At what strain along [010] under uniaxial stress does the volume per atom of Nb3WO8 (Immm) come to 11.437 Å³, within 0.006 Å³? Calculations with PBEsol in VASP 6.6.1 answer this. Values exist only at -1.5, -1, -0.5 and 0 %, with no intermediate settings.

The search starts at 0 %, with 11.484 Å³. The result is too high, and because stretching a crystal usually gives it more volume, the correction points toward -1 %. The run there gives 11.419 Å³. A linear estimate places the target at about -0.72 %. The run at the nearest setting, -0.5 %, yields 11.451 Å³. Between the neighbouring settings -1 % and -0.5 %, the result passes 11.437 Å³, but neither setting comes within the tolerance. -0.5 % comes closest, with 11.451 Å³. A linear estimate puts the target at about -0.72 %.